**Determination of the pressure at which BeO (wurtzite) attains a target lattice parameter a**

For BeO (wurtzite), the pressure giving a lattice parameter a of 2.621 Å, with a tolerance of 0.002 Å, was searched for. The calculations were carried out at the LDA level using ABINIT. Calculations can be performed only at the following settings: 0, 3, 6 and 12 GPa.

At 0 GPa, a value of 2.662 Å was obtained in the first run. So far the result is too high. It is known that pressure usually shortens the lattice parameters. Accordingly, 6 GPa is chosen as the next setting, and 2.640 Å is obtained. The last two results, joined by a straight line, place the target at about 11.2 GPa. At 12 GPa, the nearest setting available, 2.620 Å was obtained. This lies within the tolerance, and the search is ended.